Among 15 crystals that contain strontium, we look for one with a volume per atom of 33.919 Å³, to within 0.900 Å³. Each candidate is calculated in turn with WC, using SIESTA. We already know the mean atomic mass of all candidates, as follows.

| candidate | structure | mean atomic mass (u) |
|---|---|---|
| SrZrO3 | R-3c | 45.4 |
| Sr2ZrHfO6 | Amm2 | 54.1 |
| SrHfO3 | P4/mbm | 62.8 |
| SrBiAsS6 | P312 | 62.7 |
| Sr2CaTe3 | P-3m1 | 99.7 |
| SrHfO3 | R3m | 62.8 |
| SrCa3O4 | Pm-3m | 34.0 |
| Sr6CaLa7 | Pm | 109.9 |
| SrTiO3 | cubic perovskite | 36.7 |
| BaSrTi2O6 | I4mm | 41.7 |
| Sr2ZrPbO6 | P4/mmm | 57.0 |
| Sr2MgB2O6 | C2/m | 28.8 |
| BaSrO2 | P-6m2 | 64.2 |
| BaSrTiSnO6 | F-43m | 48.8 |
| BaSrTiVO6 | Pmmm | 42.0 |

For crystals that contain strontium, earlier results suggest that where the mean atomic mass is higher, the volume per atom is mostly larger as well. That points us toward the next candidate.

For SrCa3O4, the first candidate, the volume per atom is 14.538 Å³. We are below the target, so we move to a higher mean atomic mass and take Sr2CaTe3 (99.7 u). The result is 34.316 Å³. So this is the crystal in question, and no further candidates need to be checked.